**A target work function among sheets that contain tantalum**

The aim of this search is to find which of 12 sheets that contain tantalum has a work function of 5.00 eV, within 0.05 eV. The work function is calculated with PBEsol in the unnamed code for one candidate at a time. Earlier calculations provide the mean nearest-neighbour distance of each candidate, and the table below summarises them.

| candidate | mean nearest-neighbour distance (Å) |
|---|---|
| Ta4WS10 | 2.4396 |
| TaW2Se3S3 | 2.4436 |
| TaO2 | 2.0669 |
| TaWMoS6 | 2.4017 |
| ZrHfTaSe6 | 2.6161 |
| TaSnS4 | 2.4775 |
| Ta2W2MoS10 | 2.4064 |
| Ta2PdS5 | 2.4187 |
| TaNb3S8 | 2.4526 |
| Ta4ReS10 | 2.4247 |
| Ta3MoS8 | 2.4317 |
| TaRhSe4 | 2.4937 |

Earlier results for sheets that contain tantalum indicate that a larger mean nearest-neighbour distance mostly goes together with a smaller work function. The choice of candidates was based on this.

1. The first calculation is made for Ta2PdS5 and gives 5.56 eV.
2. With the result too high, ZrHfTaSe6 is chosen next for its larger mean nearest-neighbour distance of 2.6161 Å. It gives 4.98 eV.

With this result the search is complete: this crystal is the one that was looked for, and it took two runs to find it.